Calculations with PBEsol in the unnamed plane-wave code are used to determine the pressure at which the lattice parameter c of Ta2Si (I4/mcm) equals 5.01 Å, within a tolerance of 0.01 Å. Only the settings 0, 4, 8, 12 and 16 GPa can be used in the calculations.

Starting at 0 GPa, the value comes out as 5.04 Å.

It is known that pressure usually shortens the lattice parameters. With the present value too high, the search therefore continues with 8 GPa, and the result is 4.98 Å.

From the last two runs, a linear estimate gives about 4.0 GPa. The next run is made at 4 GPa, the setting closest to it, with the result 5.01 Å.

Since this is within the tolerance, the search is complete.